Which of 12 crystals of space group C2/m has a Debye temperature of 556.80 K, within 20.00 K? The search answers this by calculating one candidate at a time with PET-OMAD-S in UPET. The table shows the mean nearest-neighbour distance for each candidate. These values were obtained in earlier calculations.

| candidate | mean nearest-neighbour distance (Å) |
|---|---|
| YAl2InN4 | 2.118 |
| VWSi4 | 2.557 |
| Zr2HfN3 | 2.245 |
| Ba3Ge2Pb7 | 3.174 |
| NbAs2 | 2.602 |
| LaAg2PS4 | 2.565 |
| Na2Ag4S3 | 2.561 |
| NaTlSb2S4 | 2.693 |
| Pb5Se3S2 | 2.985 |
| YScAl2N4 | 2.107 |
| Zr2Nb4C3 | 2.191 |
| Au3Pd2Ir | 2.771 |

The choice of candidates is guided by earlier results. For crystals of space group C2/m, those with a larger mean nearest-neighbour distance mostly have a lower Debye temperature. A first calculation for Ba3Ge2Pb7 yields a Debye temperature of 129.02 K. Too low a value calls for a smaller mean nearest-neighbour distance. The next candidate is Na2Ag4S3, at 2.561 Å. The result is 190.55 K. The result is too low. So the search turns to a smaller mean nearest-neighbour distance. The choice is YScAl2N4, at 2.107 Å. Its result is 728.32 K. A straight line through the last two results puts the target at a mean nearest-neighbour distance of about 2.252 Å. Among the remaining candidates, Zr2HfN3 comes nearest, at 2.245 Å. It gives 558.24 K. The result matches the target of 556.80 K within the tolerance. The search ends with this crystal.